Finding a wanted bulk modulus among crystals of space group P-6m2

We search 13 crystals of space group P-6m2 for one with a bulk modulus of 146 GPa, within 7 GPa. Each candidate is calculated in turn with LDA in SIESTA. The volume per atom of each candidate is known from previous calculations and is given in the table.

| candidate | volume per atom (Å³) |
|---|---|
| Mg2Bi | 25.223 |
| NbSnS4 | 19.356 |
| WSnSe4 | 22.064 |
| MgZnSe2 | 22.807 |
| TiWSi2 | 14.336 |
| Zn3Pd | 13.364 |
| HfWN2 | 10.570 |
| CdAgN | 17.277 |
| Na6BiSb | 28.128 |
| Ga2TeSe | 26.596 |
| TaWS4 | 17.583 |
| TaWSi2 | 14.891 |
| Au3Pd | 16.065 |

For crystals of space group P-6m2, earlier results suggest that as the volume per atom rises, the bulk modulus tends to fall. That helps in choosing which candidate to try.

The first candidate is HfWN2, and its bulk modulus comes out as 347 GPa.

The result is above the target. Next is WSnSe4, with a larger volume per atom of 22.064 Å³, which gives 49 GPa.

From the last two results, a linear estimate suggests a volume per atom of about 18.323 Å³. We take TaWS4, the nearest remaining crystal at 17.583 Å³, and get 70 GPa.

We need a higher value, so we choose Zn3Pd with its smaller volume per atom of 13.364 Å³. It gives 150 GPa.

The search ends here, since this crystal is the one sought.